**In2CoNiBi2 (R3m): finding the strain along [0001] under uniaxial stress that gives a chosen volume per atom**

This section determines the strain along [0001] under uniaxial stress at which In2CoNiBi2 (R3m) attains a volume per atom of 21.08 Å³, with a tolerance of 0.01 Å³. All runs use PBEsol in VASP. Runs are possible at 0, +0.75, +1.5 and +2.25 % and at no other setting.

A first calculation at 0 % gives 20.98 Å³.
At this stage the value is too low. Because stretching a crystal usually gives it more volume, the search moves to +1.5 %. The result is 21.05 Å³.
By a linear estimate, the target lies at about +2.14 %. The closest setting we can use is +2.25 %, which gives 21.08 Å³.
This meets the target of 21.08 Å³ within the tolerance. The search stops after three runs.